### Matching a required energy above the bulk within a set of sheets that contain selenium

Here is a search problem. Which of these 10 sheets that contain selenium has an energy above the bulk of 0.432 J/m² to within 0.006 J/m²? We answer it with GPAW 26.7.0 at the LDA level, one candidate after another.

From earlier calculations we already know the layer spacing of every candidate:

| candidate | form | layer spacing (Å) |
|---|---|---|
| TaSe2 | 3 layers | 6.318 |
| MoSe2 | 5 layers | 6.335 |
| Bi2TeSe2 | 2 layers | 9.494 |
| ZrSe2 | 5 layers | 5.949 |
| MoTeSe | 3 layers | 6.627 |
| Ga2SeS | 3 layers | 7.759 |
| WSe2 | 5 layers | 6.409 |
| AlSe | 2 layers | 8.090 |
| PtSe2 | 4 layers | 4.790 |
| HfTeSe | 3 layers | 6.314 |

Among sheets that contain selenium, a larger layer spacing has mostly gone with a lower energy above the bulk in earlier results, which tells us where to look. As a first try we take HfTeSe. The calculated energy above the bulk is 0.246 J/m². This is too low, so a crystal with a smaller layer spacing is chosen next: PtSe2, with a layer spacing of 4.790 Å. It gives 0.435 J/m². The result is close enough, so the search can stop here with this crystal.